The goal is to find the shear strain between [001] and [110] at which the mean nearest-neighbour distance of SrBrF (P4/nmm) comes to 2.6643 Å, give or take 0.0020 Å. The tool for this is LDA, run in SIESTA. Runs were possible at a fixed set of values, namely 0, +1.8, +3.6 and +5.4 %.

We start at 0 %. The result is 2.6941 Å. Starting at one end of the range gave a value above the target. The search can now only go in one direction. It continues with +3.6 %. The result there is 2.6708 Å. A straight line through the last two runs reaches the target at about +4.6 %. The nearest available setting is +5.4 %, which gives 2.6591 Å. The search stops here with no setting that fits. Neighbouring settings +3.6 % and +5.4 % give results on either side of 2.6643 Å. Neither is within the tolerance. Setting +5.4 % comes closest, with 2.6591 Å. Linear interpolation puts the target at around +4.6 %.